Using PBEsol+DMFT in w2dynamics, I calculate the maximum lasting d-shell moment of 11 crystals that contain nickel one at a time until one reaches 0.39 μB within 0.08 μB. The geometries come from a prior relaxation carried out with r2SCAN. DMFT describes the paramagnet at 600 K.

For each candidate, the maximum instantaneous d-shell moment from earlier calculations is:

```
candidate   structure  max. instantaneous moment of a d shell (μB)
Fe5Ni4         I4/mmm                                         2.48
Co6NiPd          Pmm2                                         1.68
CaNi2Ge2       I4/mmm                                         0.98
Sr2NiCuP2       P-6m2                                         0.95
Al2NiAg       Heusler                                         0.92
SrNiO2           Cmcm                                         1.92
Al5Ni            C2/m                                         1.00
GaNi5P         P4/mmm                                         0.99
Ni3Pd      Cu3Au type                                         1.05
Fe7Ni2          P-31m                                         2.51
CaNi4O8          R-3m                                         1.84
```

For crystals that contain nickel, earlier results link a larger maximum instantaneous d-shell moment to a larger maximum lasting d-shell moment in most cases. I pick candidates with this in mind.

The first candidate is CaNi4O8, with a maximum lasting d-shell moment of 1.77 μB. The result is above the target. Next is Al2NiAg, with a smaller maximum instantaneous d-shell moment of 0.92 μB, which gives 0.01 μB. The straight line through the last two results crosses the target at a maximum instantaneous d-shell moment near 1.12 μB. The nearest candidate still open is Ni3Pd, with 1.05 μB, and its result is 0.45 μB. This is the crystal I was looking for, so the search ends here.